### A search among films that contain gallium for a given electron affinity: progress report

Using PBEsol in Quantum ESPRESSO 7.5, we calculate the electron affinity of 8 films that contain gallium one at a time until we find one at 4.8 eV, within 0.1 eV.

Below are the values of band gap for all candidates, as obtained in earlier calculations.

```json
[
  {"candidate": "Ga3SbAs2(100)", "crystal structure": "C2", "film": "6.2 Å", "band gap (eV)": 0.204},
  {"candidate": "ScAlGa2O6(100)", "crystal structure": "–", "film": "12 Å, Sc at the surface", "band gap (eV)": 3.466},
  {"candidate": "AlGa2N3(010)", "crystal structure": "Imm2", "film": "14.2 Å", "band gap (eV)": 2.117},
  {"candidate": "AlGa2InSb4(11-20)", "crystal structure": "P3m1", "film": "4.4 Å", "band gap (eV)": 1.338},
  {"candidate": "GaSb(11-20)", "crystal structure": "wurtzite", "film": "6.5 Å", "band gap (eV)": 0.460},
  {"candidate": "AlGa3In2N6(10-10)", "crystal structure": "P31m", "film": "4.9 Å", "band gap (eV)": 0.735},
  {"candidate": "GaInAs2(100)", "crystal structure": "Pmn2_1", "film": "4.2 Å", "band gap (eV)": 1.527},
  {"candidate": "AlGaInN3(11-20)", "crystal structure": "P3m1", "film": "6.5 Å", "band gap (eV)": 1.165}
]
```

Within films that contain gallium, earlier results link a larger band gap to a smaller electron affinity in most cases. This relation shapes the choice of candidates.

1. A first run for AlGaInN3(11-20) yields 4.3 eV.
2. Too low. We therefore moved to a smaller band gap and took Ga3SbAs2(100), with 0.204 eV. It yields 4.8 eV.

With this value inside the tolerance, the search is complete and this crystal is the answer.